# A search over share of K replaced by Rb for a chosen lattice parameter c of K2SnI6 (P2_1/c)

The aim was to find the share of K replaced by Rb at which the lattice parameter c of K2SnI6 (P2_1/c) reached 13.886 Å, within 0.020 Å. This was done with r2SCAN calculations in VASP. The calculations were restricted to the settings 0, 25, 50, 75 and 100 %, and no other values were accessible.

A first run was made at 50 % and gave 14.091 Å. Too high a value had been obtained, and with only one run the direction was unclear. At 100 %, the second run gave 14.306 Å.

A straight line through the last two runs reached the target at about 2 %. The nearest available setting was 0 %, which gave 13.892 Å. This was within the tolerance, and the search ended there.